# Tuning the band gap of Ca4Bi2O (I4/mmm) by changing the shear strain between [001] and [110]

For Ca4Bi2O (I4/mmm), we looked for the shear strain between [001] and [110] at which the band gap was 0.54 eV, give or take 0.01 eV. We ran PBEsol in the unnamed plane-wave code at one setting after another. We restricted ourselves to 0, +2.25, +4.5 and +6.75 %, because no calculations could be carried out at any other setting.

Our first run was at 0 %. It gave 0.73 eV.
We had started at one end of the range, and the result there was already too high. Because no setting lay further out on that side, the search could only continue in the other direction. The next run used +4.5 % and returned 0.62 eV.
A straight line through the last two runs reached the target at about +7.8 %. The nearest setting available was +6.75 %, which gave 0.54 eV.
Since this was close enough to the target of 0.54 eV, no further runs were needed.